The task is to find the pressure at which La2TeS2 (I4/mmm) has a mean nearest-neighbour distance of 2.959 Å, within 0.007 Å. I use PBE+D3 calculations in Quantum ESPRESSO 7.5 for it. I can run the calculations at 0, 2, 4 and 6 GPa and at no other settings.

Starting at 0 GPa, I get a value of 2.977 Å. The value so far is too high. Since pressure usually brings the atoms closer together, I move to 4 GPa, which gives 2.916 Å. Going by a straight line through the last two points, the target lies at about 1.2 GPa. So I take 2 GPa, the nearest setting, which gives 2.944 Å. Although 2.959 Å falls between the results for the neighbouring settings 0 GPa and 2 GPa, neither of them comes within the tolerance, so the search ends without a match. Of the two, 2 GPa comes closest with 2.944 Å, and interpolating linearly between them puts the target near 1.1 GPa.

I put all the runs described so far into the following table, in the order I made them.

| pressure (GPa) | mean nearest-neighbour distance (Å) |
|---|---|
| 0 | 2.977 |
| 4 | 2.916 |
| 2 | 2.944 |